## ZnS (wurtzite): setting the minimum direct gap with the biaxial strain in the (10-10) plane

Using PBE in GPAW, we look for the biaxial strain in the (10-10) plane that brings the minimum direct gap of ZnS (wurtzite) to 2.126 eV, with a tolerance of 0.010 eV. The available settings are limited to -1, 0, +1 and +2 %.

The first run, at 0 %, gives 2.083 eV. The result falls short of the target, but one point alone gives no direction. A second run at +1 % yields 1.968 eV. The last step went the wrong way, so we try -1 %, on the other side. It gives 2.119 eV. That is within the tolerance, so the search ends here.